Our aim was to find a candidate among 11 sheets that contain selenium with an ionisation energy within 0.04 eV of 5.48 eV. The calculations were done one crystal at a time in CP2K with PBE+D4. The table below lists the band gap of each candidate, taken from earlier calculations.

| candidate | form | band gap (eV) |
|---|---|---|
| Ga2TeSe | 2 layers | 1.05 |
| Bi2TeSe2 | single layer | 0.88 |
| GaInSeS | single layer | 1.26 |
| Bi2Se3 | single layer | 0.95 |
| GaSe | single layer | 2.06 |
| InSe | turned 180°, Se over a hollow | 0.98 |
| Bi2Te2Se | 2 layers | 0.55 |
| Bi2As2Te2SeS3 | single layer | 0.46 |
| As2Te2Se | single layer | 0.95 |
| BiSbTe2Se | 2 layers | 0.46 |
| Al2SeS | single layer | 2.04 |

For sheets that contain selenium, a larger band gap usually goes along with a higher ionisation energy, based on earlier results. This helped us choose the next candidate.

We started with Bi2Se3, which gives 5.93 eV.

This is higher than we want, so we went to Bi2As2Te2SeS3, whose band gap of 0.46 eV is smaller. We get 4.99 eV.

From a straight line through the last two results, the target lies at a band gap of about 0.72 eV. The nearest candidate left is Bi2TeSe2, with 0.88 eV, giving 5.55 eV.

Since this is too high, the next candidate should have a smaller band gap. We chose Bi2Te2Se (0.55 eV) and got 5.00 eV.

So the search stops here. To reach the target of 5.48 eV, the band gap would need to lie between 0.55 eV and 0.88 eV, judging from our results and the rule behind the search. None of the untried candidates has a band gap in that window. The nearest result came from Bi2TeSe2, at 5.55 eV.